Using PBEsol in GPAW 26.7.0, we search for the pressure at which the lattice thermal conductivity at 300 K of GeC (wurtzite) lies within 2 W/(m K) of 273 W/(m K). Runs are available only at 0, 1.5, 3 and 4.5 GPa, and no intermediate settings may be used.

At 0 GPa, the starting point, the result is 249 W/(m K). With the first setting taken from one end of the range, the value it gives is too low, and so the search can only continue in one direction. Moving on to 1.5 GPa, we obtain 261 W/(m K). If the last two results are joined by a straight line, the target falls at about 3.0 GPa. We calculate at 3 GPa, the available setting nearest to it, and get 272 W/(m K). Since this is close enough to the target of 273 W/(m K), no further runs are needed.